# Screening of crystals that contain manganese for a target maximum lasting d-shell moment

Which of 12 crystals that contain manganese has a maximum lasting d-shell moment of 2.28 μB, to within 0.10 μB, is determined by calculating one candidate after another with PBEsol+DMFT in w2dynamics. Structural relaxation was carried out with r2SCAN before the calculations reported here. The DMFT results are for the paramagnetic state at 600 K. The maximum instantaneous d-shell moment of each candidate, known from earlier calculations, is listed in the following table.

```
candidate            max. instantaneous moment of a d shell (μB)
Mn4Ga5Ni (P4/mmm)                                            3.2
MnAlRu2 (Heusler)                                            3.1
TiV3Mn8 (P-4m2)                                              2.0
Mn3GaCo4 (I4_1/amd)                                          3.5
Mn4C3O (R-3m)                                                3.2
MnPtO2 (R-3m)                                                4.0
Mn2CoGe (F-43m)                                              3.5
Mn5AlSi4 (P4/mmm)                                            2.6
Mn3TeO6 (R-3)                                                4.9
MnCu3Se2S2 (Cmm2)                                            2.7
MnB2 (R-3m)                                                  1.9
MnPd2Sn (Heusler)                                            4.0
```

Earlier results for crystals that contain manganese show that those with a larger maximum instantaneous d-shell moment mostly have a larger maximum lasting d-shell moment. This was used to guide the choice of candidates.

1. For Mn4C3O, the first candidate, the maximum lasting d-shell moment is calculated to be 2.90 μB.
2. As the value exceeds the target, a candidate with a smaller maximum instantaneous d-shell moment is chosen, namely MnCu3Se2S2 (2.7 μB), which yields 2.25 μB.

This is within the tolerance of the target, 2.28 μB, and this crystal is therefore identified as the one sought. The search ended after two runs.